The aim is to find the strain along [100] under uniaxial stress at which Ti2GaTlS6 (Pmm2) has a minimum direct gap of 0.509 eV to within 0.010 eV, using RPBE in SIESTA. Before the calculations, the structures were relaxed using PBEsol. The settings open to us are limited to -1.5, -1, -0.5 and 0 %.

At 0 % the result is 0.466 eV. The opening run used the end setting and fell short. Only one side of the range is left to try, so the next run uses -1 %, giving 0.547 eV. The last two points, joined by a straight line, meet the target at about -0.53 %. We used -0.5 %, the nearest setting, which gives 0.503 eV. That meets the tolerance, and the search finishes after three runs.